## Selecting one of the films with (11-20) faces that contain germanium by electron affinity

Which of 14 films with (11-20) faces that contain germanium has an electron affinity of 3.252 eV, within 0.050 eV? I calculated the electron affinity with PBE in SIESTA 5.4.2, one candidate at a time. Earlier calculations give the band gap of all candidates, as listed below.

```
candidate          crystal structure                     film  band gap (eV)
Ge2PbTe3(11-20)                    –  13 Å, Pb at the surface            0.5
SiGe3(11-20)                     R3m          8.0 Å, H-capped            1.2
SiGe2Sn(11-20)                   R3m          4.2 Å, H-capped            1.9
Si4Ge2SnC3(11-20)                R3m                    3.5 Å            0.6
BeGeAs2(11-20)                   R3m                    9.7 Å            0.2
Si2GeC(11-20)                   P3m1                    7.1 Å            0.4
SnGeSiC(11-20)                  P3m1                    7.5 Å            0.2
SiGe2C(11-20)                   P3m1                    7.2 Å            0.2
Ge2SnTe3(11-20)                    –  13 Å, Sn at the surface            0.2
Ge3Sn(11-20)                     R3m          8.5 Å, H-capped            0.8
SiGePbC(11-20)                   R3m                    3.9 Å            0.8
SiGe(11-20)                     R-3m          5.9 Å, H-capped            1.5
Ge3C(11-20)                      R3m                    3.7 Å            0.4
CaGa2GeTe(11-20)              P6_3mc                    8.5 Å            0.3
```

For films with (11-20) faces that contain germanium, earlier results indicate that a larger band gap mostly goes with a smaller value of electron affinity, and I chose the candidates with this in mind. A first run for SiGePbC(11-20) gives 3.783 eV. The result lies above the target, so the next candidate was SiGe3(11-20), with a larger band gap of 1.2 eV. Its result is 3.268 eV. This crystal meets the target of 3.252 eV, and I ended the search here.